Searching crystals that contain selenium for a target band gap

There are 9 crystals that contain selenium to choose from. We want one with a band gap of 0.850 eV, give or take 0.050 eV. We calculate one candidate at a time with PBEsol+U in VASP 6.6.1. The relaxation of the structures was done beforehand, with PBEsol.

We already know the mean atomic mass for all candidates. The table shows these values.

```
candidate	structure	mean atomic mass (u)
TaVSe5	I4mm	90
GaCuSe2	I-42d	73
Mg3Zn2CdSe3S3	P31m	54
ZnIn2Se4	I-4	87
ZnCd3SeS3	R3m	72
Zr2HfTiSe8	P-42m	87
Zn2TeSe	P3m1	84
ZnAl2Se4	spinel	62
ZnIn2Se4	Ama2	87
```

Earlier results for crystals that contain selenium show a trend. Those with a higher mean atomic mass mostly have a smaller band gap. I used this to choose the next candidate.

The search begins with TaVSe5. Its band gap is 0.000 eV. Since the result is too low, we look for a lower mean atomic mass. ZnCd3SeS3 has 72 u. Its result is 1.114 eV. From the last two results, a straight line suggests a mean atomic mass near 76 u. We take GaCuSe2, whose mean atomic mass is 73 u. The result is 0.416 eV. The search ends here without a match. From the results so far and the search rule, the wanted crystal should have a mean atomic mass between 72 u and 73 u. None of the untried candidates has a mean atomic mass in this range. The closest result was that of ZnCd3SeS3, with 1.114 eV.